Here the biaxial strain in the (0001) plane is varied until the volume per atom of Al2PN (P3m1) comes to 15.28 Å³, allowing 0.05 Å³ either way. Each run is an optB88-vdW calculation in CP2K. Of all the settings one might want, only -4.5, -3, -1.5 and 0 % can actually be computed.

The first calculation is at −1.5 % and yields 14.90 Å³. Here it helps to recall that stretching a crystal usually gives it more volume. The value is currently too low, so the next run uses 0 % and gives 15.26 Å³. That falls within the tolerance around the target, which ends the search.